# The share of Hf replaced by Ti required for a target lattice parameter b in HfSe2 (P2_1/c)

We sought the share of Hf replaced by Ti at which the lattice parameter b of HfSe2 (P2_1/c) reaches 6.32 Å within 0.02 Å, using r2SCAN calculations in the unnamed code. Calculations are available only at the following settings: 0, 25, 50, 75 and 100 %.

We began at 75 %, which yields 6.42 Å. This lies above the target. A second run at 50 %, needed to determine the direction of change, yields 6.51 Å. The last step went in the wrong direction, so the next run was made on the other side, at 100 %. It gives 6.32 Å. The result is within the tolerance, so no further runs were required.